Reaching a target density in Si4GeSnC4 (P3m1) by varying the biaxial strain in the (10-10) plane

The question: at which biaxial strain in the (10-10) plane does the density of Si4GeSnC4 (P3m1) reach 4.468 g/cm³, within 0.010 g/cm³? Calculations with MACE-MPA-0 in MACE answer it. Runs are available only at -2, -1, +1 and +2 %.

At -1 %, the first run yields 4.408 g/cm³.

At this point the value is too low. A known fact helps here: stretching a crystal usually lowers its density. It points the search toward -2 %. The value for -2 % is 4.462 g/cm³. The target was 4.468 g/cm³. This result lies within the tolerance, so we stop after two runs.